# Searching crystals that contain indium for a crystal with a given formation energy

Our aim is a crystal with a formation energy of −0.20 eV/atom, within 0.03 eV/atom, among 8 crystals that contain indium. We calculate candidates one after the other with MACE-MPA-0 in MACE 0.3.16. For each candidate, the volume per atom is already known from earlier calculations:

```
candidate,structure,volume per atom (Å³)
Al2In4Sb3P3,P3m1,29.11
Sc2GaInN4,P3m1,14.18
Sc2GaIn2Sb5,Imm2,34.80
Zr2InAu2,P4/mbm,21.09
YGaInN3,P3m1,12.50
CaIn2,P6_3/mmc,27.19
In3AsPN,Cm,23.30
AlInO3,P6_3/mmc,11.23
```

The search relies on earlier results for crystals that contain indium, in which a larger volume per atom mostly comes with a higher formation energy.

We start with AlInO3, which gives −2.43 eV/atom. The result is too low, so we move to a crystal with a larger volume per atom: Sc2GaIn2Sb5, with 34.80 Å³. It gives −0.19 eV/atom. This crystal is the one the search looks for, so it ends here.